Tuning the formation energy of La2Ti2O7 (Fd-3m) by varying the share of Ti replaced by Hf

Search over share of Ti replaced by Hf for La2Ti2O7 (Fd-3m), target formation energy -3.462 eV/atom within 0.010 eV/atom, using PBE in Quantum ESPRESSO 7.5. Only 0, 25, 50, 75 and 100 % are available as settings.

At 100 % the result is -3.582 eV/atom.

Value too low at the extreme setting of the first run. That leaves settings on one side only. Next: 50 %, giving -3.432 eV/atom.

Since the target falls between 50 % and 100 %, 75 % is tried. It gives -3.506 eV/atom.

No setting meets the target. The target of -3.462 eV/atom lies between the results for 50 % and 75 %, but neither is within tolerance. Closest is 50 %, with -3.432 eV/atom. A straight line between the two results reaches the target at about 60 %.

Below is every run from this text, in run order.

```
share replaced (%)	formation energy (eV/atom)
100	-3.582
50	-3.432
75	-3.506
```